Calculations with PBEsol, run in the unnamed code, are used to find the share of Mg replaced by Zn that gives MgF2 (P4_2/mnm) a volume per atom of 11.446 Å³ within 0.030 Å³. Only the settings 0, 25, 50, 75 and 100 % are available for runs.

At 50 %, the first calculation yields 11.299 Å³. Since the result lies below the target and the direction is not yet known, a second run is made at 25 %, giving 11.144 Å³. By a linear estimate from the last two runs, the target lies near 74 %. The closest available setting, 75 %, gives 11.454 Å³. The result lies within the tolerance of the target value, so the search is complete after three runs.